Selection of crystals of four elements with a given maximum zone-centre phonon frequency without LO shift

We search 14 crystals of four elements for a maximum zone-centre phonon frequency without LO shift of 586.1 cm⁻¹, within 20.0 cm⁻¹, calculating one candidate at a time with MACE-MPA-0 in MACE. The volume per atom of each candidate, known from earlier calculations, is listed below.

| candidate | volume per atom (Å³) |
|---|---|
| AlGa7Sb2P6 (Pm) | 23.031 |
| Zn2CdCoO4 (Pm) | 13.388 |
| GaSbTe2Se (Imm2) | 28.125 |
| LaSc2AlO6 (R32) | 12.722 |
| Al4Ga2As5P (Cm) | 23.128 |
| KNb2BiO6 (Fm-3m) | 13.586 |
| NiCuAg4Ge2 (Pmm2) | 16.099 |
| Ba2TaPbO6 (P4/mmm) | 16.160 |
| LaYGa2O6 (Fm-3m) | 11.672 |
| EuAgPdAs2 (P4/nmm) | 21.100 |
| ZrSnPb2O6 (R3m) | 14.802 |
| Ti4Ni3IrSi4 (Pm) | 13.629 |
| YGa3InN5 (Imm2) | 11.450 |
| Ga3B3AsN5 (Cm) | 11.642 |

Among crystals of four elements, a larger volume per atom has mostly gone with a lower maximum zone-centre phonon frequency without LO shift in earlier results, and the search uses this as a guide.

Starting with NiCuAg4Ge2, the result is 177.1 cm⁻¹. Below the target, the search moves to a smaller volume per atom and takes YGa3InN5 (11.450 Å³). This gives 581.3 cm⁻¹. This crystal meets the target of 586.1 cm⁻¹ within the tolerance, and the search stops.